Finding the biaxial strain in the (0001) plane that gives Hf2CN (R-3m) the wanted mean nearest-neighbour distance

Task: find the biaxial strain in the (0001) plane at which the mean nearest-neighbour distance of Hf2CN (R-3m) reaches 2.265 Å, within 0.002 Å. We answer this with PET-MAD-S 1.6 calculations in UPET. You can run the calculation at -3, -2, -1 and 0 %, but at no other setting.

The search starts at 0 %, with a result of 2.286 Å. So far the result is too high. We use a known fact here: stretching a crystal usually moves its atoms apart. This points to -2 %, which gives 2.265 Å. This is close enough to 2.265 Å. We stop after two runs.